We require the pressure that brings the lattice parameter c of TaNbC2 (P4/mmm) to 4.4807 Å (tolerance 0.0020 Å). Runs were made with UPET 0.3.1 at the PET-OMat-S level. Only the settings 0, 2.5, 5 and 10 GPa are available for calculation.

The first run, at 0 GPa, gives 4.4940 Å. The value so far is too high. Since pressure usually shortens the lattice parameters, the next setting is 2.5 GPa, on the side this indicates. It gives 4.4817 Å. This meets the target of 4.4807 Å within tolerance. The search is complete after two runs.